PBEsol calculations in VASP are run one candidate at a time to find which of 11 crystals that contain magnesium has a formation energy of −2.3773 eV/atom, within 0.0900 eV/atom.

Each candidate's mean nearest-neighbour distance, known from earlier calculations, is given in the following table.

```
candidate,mean nearest-neighbour distance (Å)
Mg6SnAs (Amm2),2.894
Mg3ZnCd2Te6 (P31m),2.724
MgZn4Se4S (Imm2),2.425
MgCd2CuS4 (P3m1),2.409
MgZnAl2Ga2O8 (Imm2),1.938
SrMgMoPbO6 (I-4),2.067
CaMg2BiP (P3m1),2.754
Mg2Al5 (I4/mmm),2.874
Mg3Al (P6_3/mmc),3.041
MgPbSeS (P4/mmm),2.847
MgSnPbS3 (P3m1),2.768
```

The choice is guided by earlier results for crystals that contain magnesium: those with a larger mean nearest-neighbour distance mostly have a higher formation energy.

Starting with Mg3Al, the formation energy comes out as 0.0088 eV/atom. SrMgMoPbO6 follows, as its mean nearest-neighbour distance of 2.067 Å is smaller and the last result was too high. The result is −2.3436 eV/atom. With the target of −2.3773 eV/atom met within the tolerance, this crystal is the one that was looked for.